# Finding the biaxial strain in the (100) plane that gives MgZn3O4 (Cm) a desired mean nearest-neighbour distance

At which biaxial strain in the (100) plane does the mean nearest-neighbour distance of MgZn3O4 (Cm) come to 1.9842 Å, within a tolerance of 0.0020 Å? To answer this, a series of r2SCAN calculations was run in the unnamed code. Calculations are available only at -2.4, -1.2, 0, +1.2 and +2.4 %, so the answer can be given only in terms of these settings.

The first run, at 0 %, gives 1.9664 Å. The value obtained so far is too low, and since stretching a crystal usually moves its atoms apart, the next run was placed at +1.2 %, which gave 1.9752 Å. A linear estimate from the two latest runs gives about +2.4 % for the target, and the nearest available setting, +2.4 %, produces 1.9840 Å. Since this agrees with the target of 1.9842 Å within the tolerance, no further runs are needed.